Selecting one of the crystals of space group R3m by its effective hole mass

The search looks among 10 crystals of space group R3m for one with an effective hole mass of 0.22 mₑ, within 0.02 mₑ. Each candidate is calculated in turn with GLLB-SC in GPAW 26.7.0. All structures were first relaxed with PBE. The values were then calculated on these structures. The following table shows the band gap for each candidate, taken from earlier calculations.

| candidate | band gap (eV) |
|---|---|
| SiSnC2 | 1.93 |
| Al2SbP | 1.24 |
| CdPbTe2 | 1.71 |
| GaAlN2 | 4.10 |
| SnPbTeS | 0.65 |
| AlGaAsP | 1.93 |
| AlBAs2 | 0.76 |
| HgPbS2 | 1.39 |
| CdPbSe2 | 2.07 |
| KBrO3 | 6.11 |

Among crystals of space group R3m, a larger band gap mostly goes with a larger effective hole mass, according to earlier results. The search made use of this.

SnPbTeS is calculated first. Its effective hole mass comes out as 0.15 mₑ. The result is too low. The next crystal, AlBAs2, has a larger band gap of 0.76 eV. It yields 0.22 mₑ. The crystal meets the condition. The search took two runs.